# Finding the biaxial strain in the (0001) plane that gives AlIn2AsP2 (P3m1) a set band gap

Task: find the biaxial strain in the (0001) plane at which AlIn2AsP2 (P3m1) has a band gap of 1.07 eV ± 0.03 eV, using HSE06@PBE in GPAW. Relaxation of the structures had been done earlier, with PBE. Runs can be done only at -3, -1.5, 0, +1.5 and +3 %.

A first calculation at -1.5 % yields 1.58 eV. Too high. With a single point the direction is unknown, so we try +1.5 %, which gives 1.31 eV.

The linear estimate from the last two runs is about +4.2 %, so the next run is at +3 %, the closest available setting: 1.05 eV. That meets the target 1.07 eV within the tolerance. Search complete after three runs.